### Search among crystals of space group P-3m1 for a given density

Of 11 crystals of space group P-3m1, one with a density of 3.951 g/cm³, within 0.200 g/cm³, is sought. Each candidate is calculated in turn with LDA in Quantum ESPRESSO.

The table gives the known mean atomic mass of each candidate.

```
candidate	mean atomic mass (u)
LiCrS2	31
HfTi4Se10	77
VMoC2	43
TiAl	37
Zr2MoN3	53
NbMo2	95
HfTi3AlN3	49
LiFeS2	32
Mg3Sb2	63
Ti5NbN6	35
TaMo2	124
```

The choice is guided by earlier results for crystals of space group P-3m1, in which those with a higher mean atomic mass mostly also have a higher density.

Run 1, TaMo2: 13.189 g/cm³.

Above the target, so the choice moves to a lower mean atomic mass. LiFeS2 (32 u) gives 3.969 g/cm³.

This meets the target of 3.951 g/cm³, so the search ends with this crystal.